The task is to determine the share of Sb replaced by Nb that brings the density of Sb3O7F (Cmmm) to 5.5 g/cm³, allowing a deviation of 0.1 g/cm³. Each run is an LDA calculation in SIESTA. Consider only 0, 33.3, 66.7 and 100 %, since runs at any other setting are not possible here.

The run at 0 % returns 6.1 g/cm³.

The first value is too high, and it was obtained at an end of the range. Only one direction is left. Setting 33.3 % gives 5.8 g/cm³.

Drawing a straight line through the last two results puts the target near 67 %. The closest setting available is 66.7 %. It gives 5.5 g/cm³.

The value is accepted. In total, three runs were made.